For MoB (I4_1/amd), I searched for the strain along [001] under uniaxial stress that gives a density of 8.634 g/cm³, within 0.009 g/cm³. The runs used HSE06 in the unnamed plane-wave code. The runs are limited to 0, +1, +2 and +3 %.

The first run, at 0 %, gives 8.743 g/cm³. Right now the value is too high. Since stretching a crystal usually lowers its density, I moved to +2 %. The value there is 8.652 g/cm³. The direction was right, the distance too short. The next run, at +3 %, gives 8.607 g/cm³. The search ends without a match. The results for +2 % and +3 % bracket 8.634 g/cm³, and there is no setting between these two. Still, neither is close enough. I would report +2 %, which gives 8.652 g/cm³ and is the closer of the two. A linear estimate puts the crossing at about +2.4 %.